**Which pressure gives LaB2ClO4 (P-1) the wanted lattice parameter c**

The task is to find the pressure that brings the lattice parameter c of LaB2ClO4 (P-1) to 7.80 Å within 0.04 Å. I use MACE-MPA-0 in MACE for each run. For the calculations, I am limited to 0, 4, 8 and 12 GPa.

A first run at 0 GPa yields 8.36 Å. So far the value is too high. From physics, pressure usually shortens the lattice parameters. I therefore continue with 4 GPa, and the result is 8.03 Å. The straight line through the last two runs crosses the target at about 6.8 GPa. I therefore calculate at 8 GPa, the nearest setting, which yields 7.82 Å. This is within the tolerance, so the search ends here after three runs.

The table below lists every run I made, in the order I made them.

```
pressure (GPa)  c (Å)
0                8.36
4                8.03
8                7.82
```